**Determination of the biaxial strain in the (0001) plane that yields a prescribed in-plane stress in CaZrO3 (P3m1)**

For CaZrO3 (P3m1), the biaxial strain in the (0001) plane giving an in-plane stress of −7.24 GPa within 0.70 GPa is searched for, using LDA as implemented in VASP 6.6.1. The settings considered here are restricted to -2, -1, +1 and +2 %.

A first calculation at +1 % gives 3.15 GPa. It is known that more stretching needs more tensile stress. With the current value too high, the calculation was therefore repeated at −2 %, which yielded −7.20 GPa. With this value, the target of −7.24 GPa is met within the tolerance, so the search was ended after two runs.